Finding the strain along [100] under uniaxial stress that gives BaTiO3 (Amm2) the volume per atom we want

This example shows how to search for the strain along [100] under uniaxial stress that brings the volume per atom of BaTiO3 (Amm2) to 13.60 Å³, within 0.01 Å³. Each run is a PBE calculation in SIESTA 5.4.2. We are limited to a fixed set of settings here, namely 0, +1.5, +3 and +4.5 %, so no other values can be chosen.

Our first calculation is at 0 %. The result is 13.47 Å³.

So far the value is too low. Since stretching a crystal usually gives it more volume, the next setting to try is +1.5 %, which gives 13.50 Å³.

We moved in the right direction, but not by enough. The next run is further on, at +3 %, and gives 13.55 Å³.

A straight line through the last two runs reaches the target at about +4.5 %. The nearest setting available is +4.5 %, which gives 13.60 Å³.

This is within the tolerance, so the search ends here.